Among 11 crystals of space group Amm2, we look for one whose mean nearest-neighbour distance comes to 2.041 Å, allowing 0.008 Å either way. We calculate the mean nearest-neighbour distance with LDA+U in SIESTA, one crystal at a time. To guide the search, we can use the mean atomic mass, which is known for all candidates. Here it is:

```
candidate  mean atomic mass (u)
Li8SnPbO8                    28
HfTiGe2O6                    47
Ca2TiSnO6                    34
Li8ZrSnO8                    22
Li8TiSnO8                    19
Li8SiSnO8                    18
Mg2CrMoO8                    27
TiSnPb2O6                    68
Li8GeSnO8                    21
Ba2TiSnO6                    54
HfTiSn2O6                    56
```

Let us use what is already known about crystals of space group Amm2. For these crystals, earlier results show that a higher mean atomic mass mostly comes with a larger mean nearest-neighbour distance, and this helps us decide which candidate to try.

First we take Li8TiSnO8, for which the mean nearest-neighbour distance is 1.895 Å. Since the value is too low, a crystal with a higher mean atomic mass is chosen next. This is HfTiGe2O6, with 47 u, and it gives 1.914 Å. Too low. So the next pick has a higher mean atomic mass. TiSnPb2O6, with 68 u, gives 2.041 Å. This matches the target of 2.041 Å, so this crystal is the one we were looking for. The search took three runs.